On the choice of thickness of a film with (010) faces that gives WSiGe (Cmcm) a desired mean nearest-neighbour distance

For WSiGe (Cmcm), the aim is to find the thickness of a film with (010) faces at which the mean nearest-neighbour distance comes to 2.606 Å within 0.004 Å. Calculations with PBE, carried out in VASP 6.6.1, settle the matter. At our disposal are runs at the settings 4, 8.1, 12.1 and 16.1 Å and at no others, and it is within this set that the answer has to be found.

Starting at 16.1 Å, one obtains 2.617 Å.

The search began at an end of the available settings, where the result proved too high. With every remaining option on the opposite side, the natural next step was 12.1 Å, and it produced 2.605 Å. The result falls within the tolerance of the target, and the search is complete after two runs.